Memo: band gap requirement and candidate selection among crystals of space group R32 that contain oxygen

Using FLEUR with WC, 11 crystals of space group R32 that contain oxygen are screened one at a time for a band gap of 4.4 eV, within 0.2 eV. The crystal structures had been relaxed with PBEsol before these calculations.

The mean atomic mass of every candidate is already known and is listed below.

| candidate | mean atomic mass (u) |
|---|---|
| ScInO3 | 41.55 |
| Hf2ZnHgO6 | 71.89 |
| GaInO3 | 46.51 |
| CsLiBi2O6 | 65.38 |
| LaYAl2O6 | 37.78 |
| LuYAl2O6 | 41.38 |
| HfZnO3 | 58.37 |
| ScAlO3 | 23.99 |
| HfFe2PbO6 | 59.34 |
| CdSnO3 | 55.82 |
| ZnSnO3 | 46.42 |

Earlier results for crystals of space group R32 that contain oxygen show that those with a higher mean atomic mass mostly have a smaller band gap. This guides the choice of candidates.

A first calculation for ZnSnO3 returns 1.1 eV.

Next, ScAlO3, picked for its lower mean atomic mass of 23.99 u because the last value was too low. It returns 4.4 eV.

Target of 4.4 eV met. This crystal is the one the search was after.